In this protocol the biaxial strain in the (001) plane is varied until the mean nearest-neighbour distance of AlAs (zinc blende), calculated with PBEsol in VASP, matches 2.472 Å within 0.001 Å. Only the settings 0, +0.75, +1.5 and +2.25 % are admissible in the runs, which means that the search proceeds over these values alone.

A first calculation at 0 % gives a value of 2.460 Å.

As the current result is too low and stretching a crystal usually moves its atoms apart, the search continues on the side this indicates, with +0.75 %. That run gives 2.466 Å.

Fitting a straight line to the last two results suggests a setting of about +1.50 %. The run at +1.5 %, which is closest to this estimate, gives 2.472 Å.

This lies within the tolerance around the target of 2.472 Å, so the search ends here after three runs.

The complete sequence of runs, from the first to the last, is given in the following table.

```
strain (%),mean nearest-neighbour distance (Å)
0,2.460
0.75,2.466
1.5,2.472
```